### Search for the pressure that gives InBi3S6 (R3m) a target minimum direct gap

Sought: the pressure at which the minimum direct gap of InBi3S6 (R3m) reaches 0.608 eV, within 0.006 eV. This is answered by calculations with rev-vdW-DF2 in Quantum ESPRESSO. Runs can be performed at the following settings only: 0, 0.5, 1 and 1.5 GPa.

The search begins at 0 GPa, which gives 0.725 eV.

The result from the first run, made at one end of the settings, is too high. The search is thus confined to one side, and 0.5 GPa follows. The value obtained is 0.674 eV.

A linear estimate from the last two runs puts the target near 1.15 GPa. The closest setting available is 1 GPa, which gives 0.634 eV.

A straight line through the last two runs reaches the target at about 1.32 GPa. The nearest available setting, 1.5 GPa, gives 0.604 eV.

This is close enough to the target. The search was completed in four runs.